Objective: identify which of 10 crystals that contain oxygen has a band gap of 7.17 eV, within 0.20 eV. The band gap is calculated for one candidate at a time with PBE+D3 in GPAW. The geometries are those obtained from an earlier relaxation with PBEsol.

Candidates and their known mean atomic mass:

```
candidate,structure,mean atomic mass (u)
Mg2ZnCdO4,P3m1,36
BeO,P4_2/mnm,13
Zn3CdO4,P3m1,47
BaNaCeAsO6,F-43m,47
SiGeSn2O8,P3,39
Al2O3,C2/m,20
Al2O3,Pbcn,20
SiO2,P6_222,20
Mg4ZnCdO6,P1,31
KZn2BCl2O3,R32,33
```

In earlier results for crystals that contain oxygen, crystals with a higher mean atomic mass mostly had a smaller band gap, and this is used to direct the search. Starting with Mg4ZnCdO6, the calculation yields a band gap of 2.01 eV. Below target. Selecting a lower mean atomic mass: BeO, mean atomic mass 13 u, result 7.23 eV. The search is complete: the crystal sought has been identified after two runs.